Calculations with RPBE in SIESTA are used to determine the strain along [001] under uniaxial stress at which the mean nearest-neighbour distance of Ba2Sn (Pnma) equals 3.62 Å, within 0.01 Å. Only a limited set of settings is available for the calculations, namely 0, +1.5, +3 and +4.5 %.

The search is begun at 0 %, where 3.59 Å is found.

It is known that stretching a crystal usually moves its atoms apart. With the current value too low, the setting is therefore moved to +1.5 %, and 3.62 Å is obtained. This value is accepted, as it lies within the tolerance of the target.